Finding the strain along [100] under uniaxial stress that gives TaWMo (Fmm2) a chosen density

We want to find the strain along [100] under uniaxial stress at which TaWMo (Fmm2) has a density of 15.412 g/cm³, with a tolerance of 0.020 g/cm³. To do this, we run PBE calculations in VASP at several settings. Runs were not possible at arbitrary settings. We could use -3, -1.5, 0, +1.5 and +3 % and no others.

A first run at -3 % returns 15.513 g/cm³.

The result so far is too high. Since stretching a crystal usually lowers its density, the next setting should lie on the side that corrects this, so we ran -1.5 %, which gave 15.423 g/cm³. That is close enough to the target of 15.412 g/cm³, and no further runs were needed. In total the search took two runs.